This example searches among 12 crystals of space group R-3m. The goal is a Debye temperature of 285 K, within 20 K. Each run calculates one candidate with r2SCAN in the unnamed code. Each candidate comes with a known mean atomic mass, shown in the table.

| candidate | mean atomic mass (u) |
|---|---|
| MgSn2Sb2 | 101.05 |
| LiCoIrSi | 71.54 |
| GaCuO2 | 41.32 |
| TiTaSi2 | 71.25 |
| HfNbSi2 | 81.89 |
| Ga3AlN4 | 36.52 |
| Li5Zr2 | 31.02 |
| Ir3Sn2S2 | 125.46 |
| Gd2C | 108.84 |
| CuBiO2 | 76.13 |
| Hf2Ni3S2 | 85.31 |
| Ta2VB6 | 53.08 |

Among crystals of space group R-3m, a higher mean atomic mass mostly goes with a lower Debye temperature. This is known from earlier results, and it guides our choice.

The first candidate is Ta2VB6. Its Debye temperature comes out as 753 K.

This is too high. So we pick a crystal with a higher mean atomic mass: Ir3Sn2S2, with 125.46 u. It gives 304 K.

This matches the target of 285 K, so this crystal is the answer.